Which biaxial strain in the (001) plane gives BaSrTi2O6 (P4/mmm) a strain normal to the plane of -0.56 %, within 0.10 %? To find out, we calculate the strain normal to the plane with PBEsol in the unnamed plane-wave code at several settings. We can carry out runs at -2, -1, +1 and +2 % and at no other settings.

Our first calculation is made at -2 %. It gives 1.37 %. So far the value is too high. Physics gives a clear hint here: a crystal that is stretched in a plane usually gets thinner across it. Following that hint, we move to +1 % and obtain -0.62 %. That is close enough to the target of -0.56 %, so we stop. Between the runs, interpolation gives about +0.91 % as the setting for exactly -0.56 %.